### Biaxial strain in the (0001) plane needed for a chosen density in Fe2Co7Ni (P3m1)

This search finds the biaxial strain in the (0001) plane for which the density of Fe2Co7Ni (P3m1) equals 8.79 g/cm³ within 0.02 g/cm³. Calculations: PBE, VASP. Calculations exist for 0, +1.5, +3 and +4.5 % and for no other settings.

A first calculation at +4.5 % returns 8.30 g/cm³. The current value is too low, and stretching a crystal usually lowers its density. We therefore try +3 % and get 8.44 g/cm³. A straight line through the last two runs reaches the target near −0.8 %. The closest available setting is 0 %, which gives 8.79 g/cm³. The value is close enough. The search ends after three runs.